This example asks at which biaxial strain in the (100) plane the strain normal to the plane of ZrPtS4 (C2/m) equals 0.69 %, to within 0.10 %. We answer it by calculations in CP2K with optB88-vdW. Calculations are available only at the following settings: -1.5, -0.75, +0.75 and +1.5 %.

Our starting point is +1.5 %, which gives -1.30 %. The value so far is too low. Since a crystal that is stretched in a plane usually gets thinner across it, the next setting should lie on the side this indicates, so we try +0.75 %. It gives -0.65 %. From a straight line through the two most recent results, the target lies at about -0.80 %. So the next run is at -0.75 %, the nearest available setting. It gives 0.62 %. That is close enough to 0.69 %, and the search stops after three runs.